Which biaxial strain in the (0001) plane gives CuAgAuSn (P3m1) a volume per atom of 18.812 Å³ within 0.020 Å³? Runs with PBEsol in VASP answer this. Calculations can be run at -3, -2, -1 and 0 % and at no other settings.

The first run, at -1 %, gives 18.951 Å³. The result is too high, and stretching a crystal usually gives it more volume. The search therefore continues with -3 %, giving 18.743 Å³. A straight line through the last two runs reaches the target at about -2.3 %. The nearest available setting, -2 %, gives 18.807 Å³. That matches 18.812 Å³ within tolerance, and the search stops here, after three runs.